Which crystal should we pick? The candidates are 11 crystals of space group P4/mmm. The goal is a formation energy of −2.456 eV/atom, within 0.100 eV/atom. We compute the formation energy of each candidate separately, with revPBE in SIESTA. Below is the known mean atomic mass of each candidate.

| candidate | mean atomic mass (u) |
|---|---|
| CsCd4As3 | 100.91 |
| ZrTiC2 | 40.78 |
| Sr2MnCoO5 | 41.01 |
| TaWC2 | 97.20 |
| CuRu2 | 88.56 |
| NbSF2 | 40.74 |
| Sr2HfTiO6 | 49.76 |
| Ti2SnPbO6 | 51.76 |
| Sr2ZrSnO6 | 48.12 |
| InAg6Sn | 110.09 |
| Ca2ZrSnO6 | 38.61 |

In earlier results for crystals of space group P4/mmm, mean atomic mass and formation energy mostly rise together. So we pick candidates by their mean atomic mass.

Candidate one is CuRu2, with a result of 1.134 eV/atom.

Too high, so the next pick has a lower mean atomic mass. That is Ca2ZrSnO6, at 38.61 u, and it comes out at −2.479 eV/atom.

That is our crystal. In total we made two runs.